This protocol describes a search for the pressure at which the Fermi velocity of AlNiCu2 (F-43m) equals 8.158 ×10⁵ m/s within 0.008 ×10⁵ m/s. All runs use WC in SIESTA. The runs can only be carried out at the following settings: 0, 1.5, 3 and 6 GPa.

The starting point is 0 GPa, with a result of 8.125 ×10⁵ m/s.

We started at the edge of the range of settings, and the value obtained there falls short of the target. This leaves only one side open. The second step therefore takes 3 GPa, and the calculation returns 8.200 ×10⁵ m/s.

The last two runs, joined by a straight line, point to roughly 1.3 GPa. At 1.5 GPa, the nearest setting available, the result is 8.159 ×10⁵ m/s.

With this, the target of 8.158 ×10⁵ m/s is met within the tolerance, and the search stops.

Below, the runs described in this section are listed in the order in which they were done.

```
pressure (GPa)  mean Fermi velocity (×10⁵ m/s)
0                                        8.125
3                                        8.200
1.5                                      8.159
```